Question: which of 11 crystals that contain nickel has a density of 7.6 g/cm³, within 0.2 g/cm³? Method: PBE in VASP 6.6.1, one candidate per run.

The mean atomic mass is available for all candidates before the search. The list follows.

```
candidate	structure	mean atomic mass (u)
Ti3Al4Ni	Im-3m	39
Ni2Ge	P6/mmm	63
Al4Ni	I4/mmm	33
AlNi4	P6_3/mmc	52
Mg5NiS6	P1	31
FeNi	P4/mmm	57
Al2Ni	cubic Laves	38
Ni3F2	P-3m1	43
Ti3Al5Ni2	P4/mmm	40
NiSi2	Pnnm	38
Ni3Cu2	I4/mmm	61
```

The choice is guided by earlier results for crystals that contain nickel. In these, a higher mean atomic mass mostly comes with a higher density.

The search starts with Ti3Al4Ni. The result is 4.2 g/cm³.

Below the target. The search turns to FeNi, whose mean atomic mass is 57 u, a higher value. Its result is 8.4 g/cm³.

A straight line through the last two results puts the target at a mean atomic mass of about 54 u. Of the candidates left, AlNi4 comes nearest, with 52 u. It gives 7.5 g/cm³.

This crystal is the one sought. The search ends.